Here's a search for the pressure at which Al3BN4 (Pm) has a lattice parameter b of 2.9751 Å (tolerance 0.0020 Å). All runs are PET-OMat-S+D3(BJ), done in UPET. The calculations can only be done at 0, 2, 4, 6 and 8 GPa. Any answer has to come from that set.

First run: 0 GPa, giving 2.9857 Å.

The value so far is too high. Since pressure usually shortens the lattice parameters, the next setting to try is 2 GPa, which gave 2.9757 Å. Good enough, as it's inside the tolerance, and the search ends there.